Among 12 crystals that contain arsenic, the one with a minimum optical phonon frequency of 58.12 cm⁻¹, within 3.00 cm⁻¹, was sought by calculating one candidate after another with PET-OMat-S in UPET 0.3.1. The table below lists the bulk modulus of each candidate, as known from earlier calculations.

| candidate | bulk modulus (GPa) |
|---|---|
| Ga3SbAsP (Imm2) | 57.0 |
| Al2InSb2As (Imm2) | 49.4 |
| FeNiAs4 (R-3m) | 126.7 |
| Mn3Pd3AsP2 (P-6) | 94.8 |
| GaB3SbAs3 (R3m) | 94.9 |
| TaNbAsN (Pc) | 129.6 |
| Mg2AsBr (R3m) | 21.3 |
| Al6As5P (Pm) | 69.9 |
| K2PdAs2 (Cmcm) | 18.4 |
| Al2Ga3As4P (R3m) | 65.3 |
| B4SbAsP2 (R3m) | 129.4 |
| ScZnAsSe (R3m) | 50.8 |

Since earlier results for crystals that contain arsenic mostly pair a higher bulk modulus with a higher minimum optical phonon frequency, candidates were chosen with this in mind.

1. The search begins with Mg2AsBr, which gives a minimum optical phonon frequency of 41.50 cm⁻¹.
2. Being too low, the result leads to Al2InSb2As, a candidate with a higher bulk modulus of 49.4 GPa. Its calculation gives 57.48 cm⁻¹.

That matches 58.12 cm⁻¹ within the tolerance, so this crystal is the one being looked for.